For NbC (rock salt), the pressure was sought at which the density equalled 7.64 g/cm³ to within 0.01 g/cm³. The runs used PBE in VASP. The set of settings at which runs could be made was restricted to 0, 2.5, 5, 7.5 and 10 GPa.

The search began at 0 GPa, which gave 7.61 g/cm³. Because pressure raises the density, a result that was too low indicated which side to search next. The workflow ran 2.5 GPa and obtained 7.68 g/cm³. The search ended without a setting that met the tolerance. The target of 7.64 g/cm³ lay between the results for the neighbouring settings 0 GPa and 2.5 GPa, but neither was close enough. The closer of the two was 0 GPa, with 7.61 g/cm³. A straight line between the two results reached the target at about 1.1 GPa.